## Control of band gap in GaSe (R3m) by biaxial strain in the (0001) plane

The aim is to find the biaxial strain in the (0001) plane at which GaSe (R3m) has a band gap of 0.959 eV, within 0.040 eV. The band gap is calculated with r2SCAN+D3(BJ) in GPAW. Calculations are available only at -2, -1, 0, +1 and +2 %.

At 0 %, the first run yields 1.452 eV.

The value is above the target. Since a single run gives no direction, a second run follows at +2 %, with 0.949 eV.

The target value 0.959 eV is reached within the tolerance, which ends the search.

Exactly 0.959 eV would require about +1.96 %, as interpolation between the runs shows.